### The strain normal to the plane of Ti2Al3Cu (Cm) as a function of the biaxial strain in the (010) plane

The question here is which biaxial strain in the (010) plane brings the strain normal to the plane of Ti2Al3Cu (Cm) to 0.70 % within 0.20 %, and we address it with r2SCAN in VASP 6.6.1. Because the runs could be performed only at -1.5, -0.75, +0.75 and +1.5 %, the search for the wanted value is restricted to these settings.

We begin at -1.5 %, which yields 1.47 %. The value so far was too high. Because a crystal that is stretched in a plane usually gets thinner across it, the next run used -0.75 %, which gave 0.76 %. That is close enough to the target of 0.70 %, and the search is complete after two runs.